**Searching crystals that contain germanium for a given minimum direct gap**

Out of 10 crystals that contain germanium, which one has a minimum direct gap of 3.9 eV, within 0.2 eV? We calculate minimum direct gap one candidate at a time with PBE0@PBE in GPAW 26.7.0. The structures themselves were relaxed beforehand with r2SCAN. The table below gives the mean atomic mass for all candidates, known in advance.

```
candidate	structure	mean atomic mass (u)
SiGeO4	P-42_1m	27.45
SiGe	P-3m1	50.36
BeGeAs2	I-42d	57.87
Ba2CdGe2O7	P-42_1m	53.69
Os2Ge3	P-4c2	119.67
KAlGeO4	P31c	28.96
GeSnO4	Pnc2	42.56
Zn2GeSn2O8	C2/m	43.75
Si7Ge	P-4m2	33.65
HfSi3Ge2N8	C2	37.15
```

In crystals that contain germanium, the trend from earlier results is that the minimum direct gap is mostly smaller where the mean atomic mass is higher. We'll let that guide the choice. First up is KAlGeO4: 6.5 eV. The value being too high, the search turns to BeGeAs2, which has a higher mean atomic mass (57.87 u). Its calculated value is 2.3 eV. From a straight line through the last two results, the target sits at about 46.86 u in mean atomic mass. Nearest of the remaining candidates is Zn2GeSn2O8 (43.75 u), which gives 3.9 eV. So this is the crystal we were looking for.